The question is which shear strain between [100] and [010] brings the minimum direct gap of FeAsS (P2_1/c) to 0.943 eV, within 0.002 eV. Calculations with PBEsol in Quantum ESPRESSO answer it. The available settings are 0, +2.25, +4.5 and +6.75 %. No others can be run.

First setting: +4.5 %. Result: 0.922 eV. The value falls short of the target. One run cannot show which way to go. A second run at +6.75 % gives 0.865 eV.

The result moved away from the target. So the search turns to 0 %, on the opposite side. The result is 0.948 eV. Results at 0 % and +4.5 % enclose the target. The search moves to +2.25 %, which gives 0.942 eV. This is within the tolerance. The search ends.